We look for a band gap of 2.44 eV, within 0.09 eV, among 10 crystals of space group Imm2 that contain oxygen. The candidates are calculated one after the other with PBE, run in Quantum ESPRESSO. Before we begin, it helps to see what is known. Earlier calculations give the following volumes per atom for the candidates.

| candidate | volume per atom (Å³) |
|---|---|
| YNbO4 | 22.227 |
| TiSnPb2O6 | 13.612 |
| MgHfAl2O6 | 9.816 |
| LuYAl2O6 | 10.189 |
| ZrTiPb2O6 | 13.840 |
| BaHfAl2O6 | 11.283 |
| SrHfAl2O6 | 10.634 |
| HfTiSn2O8 | 12.176 |
| NbVO4 | 18.070 |
| CaHfAl2O6 | 10.248 |

Among crystals of space group Imm2 that contain oxygen, a larger volume per atom has mostly gone with a smaller band gap in earlier results. This helps us decide which candidate to try. The first candidate is BaHfAl2O6, which gives 3.94 eV. Too high. To bring the value down, we move to a larger volume per atom. The next candidate is ZrTiPb2O6 with 13.840 Å³, and it gives 2.50 eV. This is within the tolerance of the target, so this crystal is the one we were looking for.